Target elastic constant C13 of BeO (wurtzite): scan over pressure

This search looked for the pressure at which BeO (wurtzite) had an elastic constant C13 of 122 GPa, within 2 GPa. All runs used PBEsol in VASP 6.6.1. Runs were limited to 0, 3, 6 and 12 GPa, and the answer was sought among these settings only.

A first run was made at 0 GPa. It gave 89 GPa. The opening run sat at one end of the range of settings, and its result was too low. That left settings on one side only, and the run at 6 GPa that followed gave 106 GPa. A linear estimate from the last two runs put the target at about 11.6 GPa, so we ran at 12 GPa, the closest setting available. It gave 122 GPa. This met the requirement, and no further runs were made.